Worked example: the biaxial strain in the (001) plane at which Hf4ZnSn (C2/m) reaches a given mean nearest-neighbour distance

At what biaxial strain in the (001) plane does the mean nearest-neighbour distance of Hf4ZnSn (C2/m) reach 2.9610 Å, to within 0.0040 Å? We answer this with calculations using PBEsol in GPAW 26.7.0. The settings at which a run can be made are -3, -1.5, 0, +1.5 and +3 %, and none besides.

At 0 % the calculation gives 2.9116 Å. Our value is too low at this stage. Since stretching a crystal usually moves its atoms apart, the next setting to try is +1.5 %, and it gives 2.9339 Å. The straight line through the last pair of points crosses the target at about +3.3 %, so the next run is at +3 %, the nearest setting. It yields 2.9595 Å. We are within the tolerance, so the search is complete.